Let's search 8 crystals that contain tantalum for one whose formation energy comes to -0.8686 eV/atom, within 0.0600 eV/atom, calculating one candidate at a time with PBE+D3(BJ) in the unnamed code. So we start from what earlier calculations give for the volume per atom of each candidate:

```
candidate          volume per atom (Å³)
TaAlF5 (Immm)                     13.54
Ta3VS8 (P3m1)                     17.91
TaWSe3S (P3m1)                    19.93
Ta3VTe8 (P3m1)                    24.95
Ta3VSe8 (P3m1)                    20.49
TaNbTe2S2 (P-6m2)                 21.59
HfTaSi2O8 (C2/m)                  12.42
TaWSe2S2 (P3m1)                   19.33
```

Going by earlier results for crystals that contain tantalum, those whose volume per atom is larger mostly have a formation energy that is higher. That steers the next pick.

1. We start with Ta3VSe8, whose formation energy comes out as -0.7781 eV/atom.
2. The result exceeds the target, and the search turns to a smaller volume per atom. The choice is TaWSe3S, at 19.93 Å³, which yields -0.7767 eV/atom.
3. Here the rule of thumb fails, since TaWSe3S ends up further from the target, so something besides the volume per atom plays a part. Since we are above the target, the next candidate should have a smaller volume per atom. We choose TaWSe2S2, whose volume per atom is 19.33 Å³, and get -0.8598 eV/atom.

So this is the crystal we were looking for.